## Candidate search by Young's modulus across crystals of space group Cmmm that contain palladium

This memo reports a search among 12 crystals of space group Cmmm that contain palladium for one with a Young's modulus of 179.5 GPa, to within 1.0 GPa. Candidates are calculated one after another with EAM using LAMMPS 22 Jul 2025.

For each candidate, the volume per atom is already known from earlier calculations:

```
candidate,volume per atom (Å³)
Co3Ni2Pd5,13.2
Fe2Ni2PdPt3,12.8
Fe7PdPt8,13.1
Co2PdPt,13.0
Fe4Co3Pd,11.8
Fe2Ni9Pd,11.4
Fe2PdPt,13.0
FePd3,14.0
Co3Pd,12.3
CoNiPd2,13.2
Ni9PdPt2,11.6
Au7Pd,16.7
```

As earlier results for crystals of space group Cmmm that contain palladium show, a larger volume per atom usually means a lower Young's modulus. Candidates are chosen with this in mind.

The first candidate is Co3Pd, and its Young's modulus comes out as 158.1 GPa. The value is below target. A smaller volume per atom should help, so Fe2Ni9Pd (volume per atom 11.4 Å³) was run next and gives 179.5 GPa. Since this crystal fits, the search stops after two runs.